Using GPAW 26.7.0 with PBE+D3(BJ), we search for the biaxial strain in the (001) plane at which the band gap of CsPbF3 (cubic perovskite) comes to 2.808 eV within 0.010 eV. Runs are only possible at the following settings: -1.5, -0.75, 0, +0.75 and +1.5 %.

A first calculation at 0 % yields 2.784 eV.

The result lies below the target. To learn which way to go, we add a run at -0.75 %, which gives 2.698 eV.

The result went in the wrong direction. A run at +0.75 %, on the other side, gives 2.813 eV.

This meets the tolerance, and the search ends here, having taken three runs in total.

By interpolation between the runs, 2.808 eV itself corresponds to about +0.621 %.